# The shear modulus of crystals that contain oxygen: looking for a target value

Out of 9 crystals that contain oxygen, I looked for one with a shear modulus of 43 GPa, within 3 GPa. Each candidate was calculated in turn using MACE-MPA-0 in MACE.

Earlier calculations give the formation energy for every candidate, as shown in the following table.

```
candidate	formation energy (eV/atom)
Sr3HfTa2O9 (Cmmm)	-3.17
ZrNbPb2O6 (P4mm)	-2.34
Cs4Na3LiSi2O8 (P1)	-2.15
SnO2 (Pbcn)	-1.81
Ba2NbAlO6 (Fm-3m)	-3.03
CsTiSeO (Pmm2)	-1.61
ScInSi2O7 (C2/m)	-2.87
Ga2SiO5 (Pnma)	-2.35
LuYO3 (R3c)	-3.75
```

Among crystals that contain oxygen, previous results show that the shear modulus is mostly lower where the formation energy is higher, so the choice was guided by the formation energy.

1. First, Ba2NbAlO6 was calculated, and the result is 93 GPa.
2. The value is above the target, so the next candidate has a higher formation energy. This is SnO2 (-1.81 eV/atom), which gives 82 GPa.
3. Since the result is too high, I moved to CsTiSeO, whose formation energy is higher at -1.61 eV/atom, and this gives 8 GPa.

The closest result obtained was 8 GPa, for CsTiSeO. According to the trend in the results and the guiding rule, a formation energy between -1.81 eV/atom and -1.61 eV/atom would be needed, but no candidate left to try had a value in that range, and so the search was brought to an end at this point.